The aim was to find which of 12 crystals of space group P6/mmm that contain silicon has a density of 7.275 g/cm³ to within 0.070 g/cm³. Candidates were calculated one after another with UPET at the PET-OMat-S level.

The candidates are listed below together with their known mean atomic mass.

```
candidate,mean atomic mass (u)
ZrFe6Si6,46
TiCo6Si6,44
FeSi,42
LaZn3Si2,65
NaRu3Si2,64
ZrNi6Si6,47
LaPd2Si3,73
BaScIr6Si4,121
LuSi2,77
TiFe6Si6,42
Pd6MoSi6,69
HfFe6Si6,52
```

Earlier results for crystals of space group P6/mmm that contain silicon show that those with a higher mean atomic mass mostly have a higher density. This trend was used to guide the choice of candidates.

A value of 6.345 g/cm³ was obtained for the first candidate, ZrNi6Si6. The value being below the target, the next candidate was NaRu3Si2, which has a higher mean atomic mass (64 u). It gave 6.542 g/cm³. This result is too low, so a crystal with a higher mean atomic mass was chosen next: LaPd2Si3, whose mean atomic mass is 73 u. It gave 6.881 g/cm³. According to a linear estimate, the target corresponded to a mean atomic mass of about 83 u. The next candidate was LuSi2 (77 u), which gave 7.011 g/cm³. As the value was too low, BaScIr6Si4 was taken next because of its higher mean atomic mass of 121 u. A value of 11.836 g/cm³ was obtained. The search was ended without a match after five runs. From the results obtained and the rule used to guide the search, the wanted crystal would be expected to have a mean atomic mass between 77 u and 121 u, but none of the untried candidates falls within this interval. The closest value was found for LuSi2, at 7.011 g/cm³.